Screening of crystals of space group Pmmm by bulk modulus

A bulk modulus of 150 GPa, within 8 GPa, was sought among 12 crystals of space group Pmmm by calculating one candidate at a time with PET-MAD-S 1.6 in UPET. The candidates are listed below together with their mean nearest-neighbour distance, as determined in earlier calculations.

| candidate | mean nearest-neighbour distance (Å) |
|---|---|
| Ca2Sn5Pb | 3.34 |
| TiNbV2Si4 | 2.51 |
| Ti2AlCu | 2.68 |
| Sc3InN4 | 2.25 |
| ZrNb3C4 | 2.25 |
| NbVSiGe | 2.57 |
| Nb3AgPtW3 | 2.77 |
| Sc3GaN4 | 2.19 |
| Ta5VC6 | 2.19 |
| Sc3AlN4 | 2.15 |
| CsCdIF2 | 2.62 |
| Ti3NbSi4 | 2.59 |

The selection was guided by earlier results for crystals of space group Pmmm, in which a larger mean nearest-neighbour distance is mostly accompanied by a lower bulk modulus.

The first candidate is Sc3AlN4, whose bulk modulus was calculated as 209 GPa. A crystal with a larger mean nearest-neighbour distance was needed after this high value, and TiNbV2Si4, at 2.51 Å, was calculated, giving 146 GPa. The result matches the target of 150 GPa, and the search among the crystals was ended.